### Selection of a crystal by density among crystals of space group R3m

To identify a crystal with a density of 1.96 g/cm³ (tolerance 0.10 g/cm³) among 9 crystals of space group R3m, candidates were calculated sequentially with PBE+D3(BJ) in SIESTA.

Candidates and their known mean atomic masses:

\begin{tabular}{lr}
\hline
candidate & mean atomic mass (u) \\
\hline
In2AsP & 84 \\
AlInBiSb & 118 \\
In5BiSb4 & 127 \\
RbLuAsI & 116 \\
Ga2AsP & 61 \\
Al2AsP & 40 \\
GaInP2 & 62 \\
Mg2PCl & 29 \\
Al2In3As3P2 & 69 \\
\hline
\end{tabular}

In earlier results for crystals of space group R3m, mean atomic mass and density mostly increase together. Candidates are chosen accordingly. First run: GaInP2, with a density of 4.39 g/cm³. Since the value is above the target, Mg2PCl is chosen next for its lower mean atomic mass of 29 u. It yields 1.91 g/cm³. This is the required crystal. The search is complete after two runs.